# Search over biaxial strain in the (001) plane for a wanted density in V2ZnCdO7 (C2)

For V2ZnCdO7 (C2), find the biaxial strain in the (001) plane that gives a density of 4.689 g/cm³, within 0.004 g/cm³. Method LDA, program VASP 6.6.1. Settings other than 0, +0.75, +1.5 and +2.25 % cannot be run.

Start at 0 %, giving 4.745 g/cm³. Because stretching a crystal usually lowers its density and the current value is too high, +0.75 % is tried next. It gives 4.718 g/cm³.

By a linear estimate the target lies at about +1.56 %. Next run at +1.5 %, the nearest setting: 4.691 g/cm³. This lies within tolerance. No further runs are needed.